**Which biaxial strain in the (001) plane gives the target strain normal to the plane for ZnCu2GeTe4 (I-4)**

To find out which biaxial strain in the (001) plane brought the strain normal to the plane of ZnCu2GeTe4 (I-4) to 1.0 % (within 0.2 %), I did a series of calculations in the unnamed code with r2SCAN. I was limited to runs at -1.6, -0.8, +0.8 and +1.6 %, so no intermediate settings were tried.

My first run was at +0.8 %. It gave -0.9 %.

With the result too low, I used the fact that a crystal that is stretched in a plane usually gets thinner across it to pick the side of the next step. -1.6 % gave 1.8 %.

A linear estimate from the previous two points gave about -0.89 %. I ran the nearest available setting, -0.8 %, which gave 0.9 %.

Since that was close enough to 1.0 %, no further runs were needed.